The aim is to find the strain along [0001] under uniaxial stress at which the volume per atom of CuAuSn2 (P3m1) reaches 20.33 Å³, within 0.02 Å³. This is determined by calculations with PBEsol in Quantum ESPRESSO. No settings other than -2, -1, 0, +1 and +2 % are accessible in the calculations.

The search was started at +2 %, where a value of 20.47 Å³ was obtained.

As the result is too high and stretching a crystal usually gives it more volume, the search was moved accordingly. With 0 %, 20.32 Å³ was obtained.

With this result inside the tolerance, the search was concluded after two runs.

Interpolation between the runs indicates that exactly 20.33 Å³ would be reached at about +0.13 %.